We ask what pressure brings the lattice parameter c of Al4C3 (R-3m) to 24.64 Å, allowing a deviation of 0.05 Å. The answer is sought through calculations with PBE in Quantum ESPRESSO. At our disposal are runs at the settings 0, 5, 10, 15 and 20 GPa and at no others, and it is within this set that the answer has to be found.

The search opens with a run at 0 GPa, which gives 25.14 Å. It is known that pressure usually shortens the lattice parameters. With the current value too high, this fixes the side on which the search must continue, and the run with 5 GPa returned 24.88 Å.

The last two runs, joined by a straight line, suggest that the target is reached at about 9.6 GPa. We therefore take 10 GPa, the nearest setting, and obtain 24.64 Å. With this value inside the tolerance, the search comes to an end.